**Selecting a crystal by its longitudinal speed of sound from among crystals of space group Pm that contain arsenic**

Which of 12 crystals of space group Pm that contain arsenic has a longitudinal speed of sound of 4.526 km/s, within 0.080 km/s? The longitudinal speed of sound is calculated for one candidate at a time, with PBEsol in the unnamed code. Each candidate's mean atomic mass is available beforehand and is shown in the table.

```
candidate,mean atomic mass (u)
Li6AsPO8,17.22
TaNbMo2As8,88.76
Al4As3P,45.46
AlGaAsP,50.65
BiSbAs2O8,50.71
Al4Ga2Sb3AsP2,62.46
GaInAsP,72.61
Al2In2As3P,67.42
Al3GaAs2P2,45.31
Al2AsP,39.96
Ga6SbAs2P3,65.24
AlGa5As3P2N,56.36
```

The choice is guided by earlier results for crystals of space group Pm that contain arsenic, which show that those with a higher mean atomic mass mostly have a lower longitudinal speed of sound.

Starting with BiSbAs2O8, the longitudinal speed of sound is found to be 3.643 km/s. Since the value lies below the target, Al2AsP follows, with its lower mean atomic mass of 39.96 u. It yields 6.654 km/s. A straight line through the last two results puts the target at a mean atomic mass of about 47.56 u. Of the remaining candidates, Al4As3P comes nearest (45.46 u), and it gives 6.152 km/s. This is too high, so a crystal with a higher mean atomic mass is chosen next: AlGaAsP, with a mean atomic mass of 50.65 u. It gives 5.937 km/s. After four runs, the search ends without a match. The results so far, together with the rule that guided the search, place the wanted crystal at a mean atomic mass between 50.65 u and 50.71 u, yet none of the remaining candidates falls within that interval. The closest result was obtained for BiSbAs2O8, at 3.643 km/s.